This section locates the share of Sn replaced by Si at which the calculated lattice parameter c of GeSn (Fmmm) equals 10.07 Å, within 0.09 Å. All runs use PBE in the unnamed code. Only the settings 0, 25, 50, 75 and 100 % are admissible for the calculations.

Starting from 25 %, the calculation gives 11.02 Å. The value is too high. To learn which way to move, a second run at 50 % is made, giving 10.70 Å.

A straight line through the last two runs reaches the target at about 99 %. The nearest available setting, 100 %, gives 9.70 Å. From a straight line through the last two runs, the target lies near 81 %. Running at the nearest setting, 75 %, yields 10.09 Å. The search is complete after four runs, since this value matches the target within the tolerance.